Question: at what biaxial strain in the (001) plane does the strain normal to the plane of MgZnHgTe3 (Imm2) reach 2.4 %, within 0.3 %? I answered this with r2SCAN calculations in VASP 6.6.1. There are no runs outside -2, -1, +1 and +2 %, so intermediate settings cannot be checked.

First run, at +2 %: -2.6 %. The last value is too low, and a crystal that is stretched in a plane usually gets thinner across it. The next setting is therefore +1 %, with a result of -1.3 %. A straight line through the last two runs hits the target at about -1.8 %. The nearest available setting is -2 %, which gives 2.5 %. That is within the tolerance of the target, so the search stops here after three runs.